## Tuning the mean nearest-neighbour distance of ZnAs (Pbca) by varying the strain along [010] under uniaxial stress

This search looked for the strain along [010] under uniaxial stress that gave ZnAs (Pbca) a mean nearest-neighbour distance of 2.4451 Å, within 0.0007 Å. The mean nearest-neighbour distance was calculated with PET-MAD-S 1.6, using UPET 0.3.1. We were able to run the calculations at -2.4, -1.6, -0.8 and 0 % and at no other settings.

The first run, at -0.8 %, gave 2.4399 Å.
At this point the value was too low. From physics, stretching a crystal usually moves its atoms apart. Following this, 0 % was run next and gave 2.4448 Å.
The result was within the tolerance, and the search ended here after two runs.